We want the minimum direct gap of PbS (P6_3mc) to come to 0.56 eV, within 0.01 eV, by changing the biaxial strain in the (0001) plane. Calculations with r2SCAN+rVV10 in VASP 6.6.1 show when it does. The choice is limited to -2, -1, 0, +1 and +2 %, the only settings at which runs can be made.

We start at 0 % and get 0.59 eV. Too high. To learn which way to move, we run a second time at +2 % and get 0.48 eV. Draw a straight line through the last two results: it hits the target near +0.5 %. The nearest setting we can use is +1 %, and it gives 0.52 eV. The target of 0.56 eV lies between the results for 0 % and +1 %, yet both miss the tolerance. We therefore report 0 %, the closer one, with 0.59 eV. Drawing a line between the two results, we would reach the target near +0.4 %.

For reference, the table gives every run in the order in which it was done.

```
strain (%)  minimum direct gap (eV)
0                              0.59
2                              0.48
1                              0.52
```